The aim is to find the strain along [1-100] under uniaxial stress at which the volume per atom of TaNbC (P3m1) reaches 13.78 Å³, within 0.01 Å³. Calculations with PET-OMAD-S in UPET 0.3.1 are used to answer this. The choice is limited to -1, 0, +1 and +2 %, because runs were possible only at these settings.

Starting at 0 % gives a value of 13.72 Å³.

Up to this point the value was too low. It is known that stretching a crystal usually gives it more volume, so the search moved to +1 % and obtained 13.78 Å³.

This meets the target within the tolerance, which ended the search.